Dependence of the minimum direct gap of SnSeS (P3m1) on biaxial strain in the (0001) plane, with a search for a set value

The question addressed here is at which biaxial strain in the (0001) plane the minimum direct gap of SnSeS (P3m1) equals 2.736 eV to within 0.020 eV. Calculations with PBE0 in PySCF 2.15.1 are used to answer it. Before these calculations, all structures were relaxed with PBE+D3(BJ). The available runs are restricted to the settings -0.5, 0, +0.5 and +1 %.

The first run, at 0 %, gives 2.602 eV. The result lies below the target. To establish the direction, a second calculation is carried out at +1 %, which yields 2.329 eV. Drawing a straight line through the two most recent results gives about -0.49 % for the target. The run at -0.5 %, the nearest available setting, gives 2.728 eV. The result agrees with the target of 2.736 eV within the tolerance, so no further run is needed.

The following table summarises every run in the order in which it was carried out.

| strain (%) | minimum direct gap (eV) |
|---|---|
| 0 | 2.602 |
| 1 | 2.329 |
| -0.5 | 2.728 |